Our target is a density of 5.0 g/cm³ for CdSe (wurtzite), within 0.1 g/cm³. We vary the share of Se replaced by S and calculate each setting with PET-OMAD-S in UPET. We restrict the search to 0, 25, 50, 75 and 100 %, since the setup allows runs at these settings only.

The first result is 5.5 g/cm³, at 25 %. Since the value is too high and one point gives no direction, we make a second run at 75 %. It yields 5.1 g/cm³. This falls within the tolerance, which completes the search in two runs.